Task: among 8 crystals of space group P4mm that contain arsenic, find one with an elastic constant C13 of 18.45 GPa ± 2.00 GPa. Each candidate is calculated separately with PET-OMAD-S in UPET.

The formation energy of each candidate is known from earlier calculations:

| candidate | formation energy (eV/atom) |
|---|---|
| Zn2AlAg2As | 0.09 |
| KNaMg2As2 | -0.65 |
| SrZn2AsP | -0.56 |
| SrHg2AsP | -0.29 |
| CsLuScAsC | -0.38 |
| AlAg2Ru2As | 0.03 |
| Ag2PbAsP | 0.24 |
| SrCd2AsP | -0.47 |

Guide for the choice: in earlier results for crystals of space group P4mm that contain arsenic, the elastic constant C13 was mostly higher where the formation energy was higher.

The calculation for SrCd2AsP, the first candidate, yields 28.88 GPa.

Above the target. Next is SrZn2AsP, whose formation energy is lower at -0.56 eV/atom, with a result of 34.73 GPa.

Against the rule of thumb, the value for SrZn2AsP is further from the target. The formation energy is clearly not the whole story. Since that is too high, KNaMg2As2, with a lower formation energy of -0.65 eV/atom, is next. Result: 18.08 GPa.

This is the crystal that was looked for. Total: three runs.